### Tuning the volume per atom of CoNi3 (I4/mmm) through the strain along [001] under uniaxial stress

This study searches for the strain along [001] under uniaxial stress that brings the volume per atom of CoNi3 (I4/mmm) to 10.50 Å³, to within 0.01 Å³, using PBEsol calculations in GPAW. Runs can be performed at 0, +1, +2 and +3 %, and at no settings in between.

The first run, at +3 %, gives 10.54 Å³. At this point the result is too high. It is known that stretching a crystal usually gives it more volume. This points the search toward +2 %, where the value is 10.50 Å³. This meets the target of 10.50 Å³ within the tolerance, so the search stops after two runs.